Among 10 crystals that contain tellurium, I want the one whose density comes to 7.151 g/cm³ within 0.070 g/cm³. The density is calculated with PBE+D3(BJ) in VASP, candidate by candidate. Known mean atomic mass of each candidate:

| candidate | structure | mean atomic mass (u) |
|---|---|---|
| NbMoTeSe3 | P3m1 | 92.23 |
| TaMo3TeS7 | Cm | 68.40 |
| Al4TeSe2S | P3m1 | 53.19 |
| Sc4Te4SeS | C2/m | 80.13 |
| ScPTe2Se2 | P-6m2 | 81.51 |
| In8Te3Se3S2 | P3m1 | 100.15 |
| BiSbTe2Se | C2/m | 132.98 |
| ScAsTe2Se2 | P-6m2 | 88.84 |
| Sb2TeSe2 | R3m | 105.81 |
| Zr3TiTe8 | P2/m | 111.86 |

In earlier results for crystals that contain tellurium, mean atomic masses and densities mostly rise together, a higher mean atomic mass with a higher density. That guides which candidate I try. For Sc4Te4SeS, the first candidate, the density is 5.306 g/cm³. Too low, so next a crystal with a higher mean atomic mass: Zr3TiTe8, at 111.86 u. It gives 6.738 g/cm³. Too low. I switch to a higher mean atomic mass, choosing BiSbTe2Se at 132.98 u: 7.187 g/cm³. This is the crystal sought. Search finished after three runs.